# Matching a prescribed mean nearest-neighbour distance within a set of crystals of space group P3m1

Which of 13 crystals of space group P3m1 has a mean nearest-neighbour distance of 2.3552 Å, within 0.0300 Å, is settled here by calculating the candidates one after another with LDA in VASP 6.6.1. Each candidate's mean atomic mass is known in advance, as the following table shows.

```
candidate,mean atomic mass (u)
LaNdO3,66.23
CaAlSiH,24.04
TiVCrN3,32.14
ZnCd3S4,66.36
CuI,95.22
AlSb2As3,82.54
Pb3TeSeS,143.37
LiBSe2,43.92
TiSi7C8,21.28
Nb2WMo3,109.58
Y2Sc3AlN6,35.31
GdAlO3,46.45
Ta3NbCo8,92.27
```

Earlier results for crystals of space group P3m1 show that those with a higher mean atomic mass mostly have a larger mean nearest-neighbour distance. This guides the choice among the candidates. First, GdAlO3 is calculated, giving a mean nearest-neighbour distance of 1.9787 Å. Next comes CuI, chosen for its higher mean atomic mass of 95.22 u because the last result was too low, and it yields 2.5432 Å. A straight line through the last two results puts the target at a mean atomic mass of about 78.98 u. Of the candidates left, AlSb2As3 comes nearest at 82.54 u, and it gives 2.5689 Å. Moving away from the target, the result for AlSb2As3 runs against the rule of thumb, and mean atomic mass evidently is not all that counts. The search goes on. Since the value is too high, a crystal with a lower mean atomic mass is chosen next. This is LaNdO3, with 66.23 u, and it gives 2.3460 Å. At 2.3460 Å, the result for LaNdO3 meets the target. In all, four runs were needed.